Picking out a crystal of wanted band gap from crystals of space group R3m

Target: a band gap of 2.360 eV, within 0.200 eV, from a pool of 13 crystals of space group R3m. Each run covers one candidate, using GLLB-SC in GPAW 26.7.0. All crystal structures used here come from an earlier relaxation with PBEsol. Each candidate's mean atomic mass is known beforehand and given below.

| candidate | mean atomic mass (u) |
|---|---|
| GeSn3Te4 | 117 |
| ZnPbSeS | 96 |
| BaSrAsI | 107 |
| AlInSbAs | 85 |
| KNbO3 | 36 |
| MgZnSe2 | 62 |
| Sc2O3 | 28 |
| MgZnS2 | 38 |
| MgZnTe2 | 86 |
| Sn4TeS7 | 69 |
| MgCdSe2 | 74 |
| Al2AsP | 40 |
| ScAlO3 | 24 |

Earlier results for crystals of space group R3m show that those with a higher mean atomic mass mostly have a smaller band gap. This guides the choice of candidates. First up is Sc2O3: 5.937 eV. With the result too high, we turn to MgZnTe2, which has a higher mean atomic mass (86 u). Result: 2.294 eV. The search is therefore over: this crystal meets 2.360 eV.